For Ba2SrTi3O9 (Cmm2), the biaxial strain in the (010) plane giving a minimum direct gap of 1.95 eV within 0.02 eV is located with LDA calculations in SIESTA 5.4.2. Before the calculations, each structure was relaxed with PBEsol. Computations were restricted to -3.6, -2.4, -1.2 and 0 %.

We start at 0 %, which gives 2.07 eV. The first run, at the limit of the available settings, gave too high a value. Only the settings on one side are left, and -2.4 % is tried next: 1.73 eV. A linear estimate from the last two runs puts the target at about -0.8 %. The nearest setting available is -1.2 %, which gives 1.95 eV. The result matches the target of 1.95 eV within tolerance, and no further runs are needed.